A target maximum atomic spin moment among crystals of three elements

Which of 11 crystals of three elements comes to a maximum atomic spin moment of 7.09 μB, within 0.20 μB, is found by calculating the candidates one after another with PBE+U in VASP.

The table below gives the volume per atom for each candidate, taken from earlier calculations.

| candidate | structure | volume per atom (Å³) |
|---|---|---|
| Cr3As2O8 | P2_1/c | 13.7 |
| Mn2Cd4O7 | Cmce | 12.9 |
| EuNi5P3 | Cmcm | 13.5 |
| Gd5Ga3B | P6_3/mcm | 24.5 |
| BaGd2Se4 | Pnma | 30.1 |
| Gd2OsC4 | Ibam | 14.4 |
| V3FeO7 | R-3 | 11.7 |
| Gd5In3Cu2 | Cmcm | 26.3 |
| V6AgO15 | Cm | 12.6 |
| MnFe4O7 | C2/c | 13.8 |
| Mn2Co2O7 | Fdd2 | 12.7 |

In earlier results for crystals of three elements, the volume per atom and the maximum atomic spin moment have mostly risen together, so that a larger volume per atom meant a larger maximum atomic spin moment. The search follows this trend. Starting with Gd2OsC4, we find a maximum atomic spin moment of 6.87 μB. To bring the value up toward the target, we take Gd5Ga3B, with a larger volume per atom of 24.5 Å³. Its result is 7.02 μB. With this, the target of 7.09 μB is met within the tolerance, and the search among the crystals is over.